## Picking a crystal by its effective electron mass from crystals that contain chromium

Here the search runs over crystals, not settings: 10 crystals that contain chromium, each calculated in turn with PBEsol in GPAW, until one has an effective electron mass of 2.62 mₑ within 0.08 mₑ.

Earlier calculations give the band gap of each candidate:

```
candidate,structure,band gap (eV)
Rb2KCrF6,Fm-3m,2.4
MnCrCdO4,C2/c,0.6
CrF2,P2_1/c,0.7
MgCr2O4,spinel,0.8
LiCrSeS,Cm,0.8
NaCrSe2,R-3m,0.7
CrAgMoBiO8,I-4,1.2
NaCrS2,R-3m,0.9
K3NaCr2O8,P-3m1,3.0
CrSeO4,C2/c,0.5
```

Among crystals that contain chromium, a larger band gap mostly goes with a larger effective electron mass, according to earlier results. This helps us choose.

Starting with CrAgMoBiO8, we get an effective electron mass of 1.65 mₑ.

This lies below the target. A crystal with a larger band gap comes next, namely Rb2KCrF6 (2.4 eV), and the result is 2.57 mₑ.

That is close enough to the target of 2.62 mₑ, so this crystal is the answer.